Adjustment of pressure to obtain a given Fermi velocity in InAg2Au (Heusler)

Calculations with PBE in VASP are used to identify the pressure that brings the Fermi velocity of InAg2Au (Heusler) to 12.8 ×10⁵ m/s, within 0.1 ×10⁵ m/s. Calculations can be performed only at the following settings: 0, 3, 6 and 12 GPa.

The starting point is 3 GPa, which gives 13.2 ×10⁵ m/s.

As the value is too high and the direction of change is not yet known, a second run at 6 GPa is performed, with a result of 13.5 ×10⁵ m/s.

A straight line through the last two runs reaches the target at about -1.0 GPa. The nearest available setting is 0 GPa, which gives 12.8 ×10⁵ m/s.

The value falls within the accepted tolerance, which brings the search to an end after three runs.